For AlN (zinc blende), the share of Al replaced by Sc is varied until the lattice parameter a comes within 0.020 Å of 4.517 Å, with each setting calculated in SIESTA 5.4.2 at the WC level. Only the settings 0, 25, 50, 75 and 100 % are available for runs.

At 100 %, a value of 4.850 Å is obtained in the first run. The first run was made at the extreme setting of the range, and the value obtained there was too high. Only settings on one side remain, so 75 % is run next. It gives 4.739 Å. A linear estimate places the target at about 25 %. Since 25 % is the nearest setting available, the next run is made there, with a result of 4.509 Å. The search therefore ends, the target of 4.517 Å having been reached within the tolerance after three runs.